The question is which biaxial strain in the (0001) plane gives SnSeS (P3m1) a minimum direct gap of 0.823 eV, to within 0.020 eV, and it is answered by LDA calculations in PySCF. The crystal structures had been relaxed beforehand with a different method, PBE+D3(BJ). Calculations are available only at -1, -0.5, 0, +0.5 and +1 %, so the answer has to be chosen from among these settings.

We begin at 0 % and obtain 0.957 eV. Since the result is too high and a single point gives no direction, a second run at -1 % is needed. It yields 1.156 eV. Drawing a straight line through the last two results, we expect the target near +0.67 %. We therefore run at +0.5 %, the closest available setting, and obtain 0.837 eV. With this result inside the tolerance, the search is finished.

For reference, all of these runs are collected in the following table in the order they were made.

```
strain (%),minimum direct gap (eV)
0,0.957
-1,1.156
0.5,0.837
```